### What strain along [110] under uniaxial stress gives La2CuO4 (I4/mmm) the density we are after

The aim was a density of 6.81 g/cm³ for La2CuO4 (I4/mmm), within 0.01 g/cm³, by adjusting the strain along [110] under uniaxial stress. All runs were PBEsol calculations in Quantum ESPRESSO. The set-up only allows runs at 0, +1.2, +2.4 and +3.6 %, so I can't check any intermediate values.

I started at 0 %, which gave 6.85 g/cm³. Because stretching a crystal usually lowers its density, a value that is too high tells you which side of the range to search. I therefore went to +2.4 % and got 6.77 g/cm³. A linear estimate from the last two points puts the target at roughly +1.2 %, so the next run was at +1.2 %, the closest available setting, giving 6.81 g/cm³. That falls within the tolerance, so no further runs were needed.